The task is to find the strain along [010] under uniaxial stress at which TaNbO5 (P2/m) has a density of 5.03 g/cm³, within 0.01 g/cm³. The calculations are carried out with PBEsol in VASP 6.6.1. The set of available settings is limited to -2.25, -1.5, -0.75 and 0 %.

At -1.5 %, the first calculation gives 4.97 g/cm³.

The value so far is too low. Since stretching a crystal usually lowers its density, the next setting should be -2.25 %, which gives 5.03 g/cm³.

With 5.03 g/cm³ at -2.25 %, the target is met, after two runs in all.